### Reaching a set density in ZrHf3O8 (P-4m2) by adjusting the biaxial strain in the (110) plane

Which biaxial strain in the (110) plane brings the density of ZrHf3O8 (P-4m2) to 9.518 g/cm³, give or take 0.020 g/cm³? The answer comes from optB88-vdW calculations in SIESTA. No values are stored for settings other than -3, -2, -1 and 0 %.

The first run, at 0 %, gives 9.218 g/cm³. So far the result is too low, and stretching a crystal usually lowers its density. This points to -2 % as the next setting. It gives 9.515 g/cm³. Since this lies within the tolerance of the target, no further runs are needed.